**Selection of a crystal with a given estimated Vickers hardness from crystals that contain nitrogen**

The question is which of 17 crystals that contain nitrogen has an estimated Vickers hardness equal to 4.5 GPa to within 0.9 GPa. Candidates are calculated one after another with PET-OMAD-S, using UPET 0.3.1. Earlier calculations give the following values of formation energy for the candidates.

```
candidate,structure,formation energy (eV/atom)
AlN,wurtzite,-1.49
Al3GaIn4N8,P3m1,-0.54
Al2Ga2PN3,Pm,-0.71
Si5CN8,F-43m,-0.73
AlB3N4,P-43m,-1.11
B5As2PN2,R3m,-0.10
GaN,P4_2/mnm,-0.55
In5AsP2N2,Cm,-0.02
AlGaB2N4,R3m,-0.84
AlGa2AsPN,C222_1,-0.46
AlIn6BP6N2,Imm2,-0.11
Al2GaBP2N2,Pm,-0.59
GaAl3N4,Pm,-1.27
SiGe5N8,R-3m,-0.32
Ge3Sn3N8,C2,0.05
Ga4SbP2N,P-4m2,-0.18
In8As4P3N,R3m,-0.11
```

The choice is guided by earlier results for crystals that contain nitrogen: in these, the estimated Vickers hardness is mostly lower where the formation energy is higher.

For AlGaB2N4, the first crystal calculated, the estimated Vickers hardness comes out as 20.3 GPa. Above target. Selecting a higher formation energy: In5AsP2N2, formation energy -0.02 eV/atom, result 5.2 GPa. The result agrees with the target of 4.5 GPa within the tolerance. This crystal is therefore the one sought, found after two runs.